# Screening crystals of space group Pmm2 for a target minimum direct gap

The target is a minimum direct gap of 0.800 eV, within 0.100 eV, among 11 crystals of space group Pmm2. We evaluate the candidates singly with LDA in VASP. The crystal structures stem from an earlier r2SCAN relaxation. Each candidate comes with a known mean atomic mass, listed below.

```
candidate  mean atomic mass (u)
Zn8Te7Se                     93
BaTi2PbO6                    54
AlGa3As3P                    61
CaTi2PbO6                    44
SrTi2PbO6                    49
MgTi2PbO6                    42
MgCdSeS                      62
BaSrTi2O6                    42
Si3Ge4Sn                     62
Cd8Te7Se                    117
ScNbPb2O6                    65
```

The search draws on earlier results for crystals of space group Pmm2, in which the minimum direct gap is mostly smaller where the mean atomic mass is higher. Cd8Te7Se comes first and gives 0.330 eV. The result falls short of the target. We therefore pick Zn8Te7Se, whose mean atomic mass is lower at 93 u, and obtain 0.836 eV. This crystal meets 0.800 eV, and the search concludes.